## Search over pressure for a target lattice parameter c of NiRuSi4 (R-3m)

For NiRuSi4 (R-3m), the question was at which pressure its lattice parameter c would equal 19.320 Å, within 0.008 Å. It was answered with PBEsol calculations run in VASP. Only 0, 1.5, 3, 4.5 and 6 GPa were available as settings for the runs.

The first calculation was done at 0 GPa and gave 19.376 Å. The last value was too high. The next setting, 1.5 GPa, was taken from the side indicated by the fact that pressure usually shortens the lattice parameters, and the run gave 19.324 Å. This met the target within the tolerance. In all, two runs were made.